The aim here is to find the biaxial strain in the (001) plane that gives WMo3O12 (Pm) a mean nearest-neighbour distance of 1.7613 Å, within 0.0005 Å. All runs use r2SCAN+rVV10, in the unnamed code. Values can be obtained at -2.4, -1.2, 0, +1.2 and +2.4 %, but not in between.

Starting at +1.2 %, the value is 1.7639 Å. The next run uses 0 % and gives 1.7612 Å. This choice follows from the last result, which was too high, and from the fact that stretching a crystal usually moves its atoms apart. This is within the tolerance. The search ends here. By interpolation between the runs, 1.7613 Å itself would lie at about +0.04 %.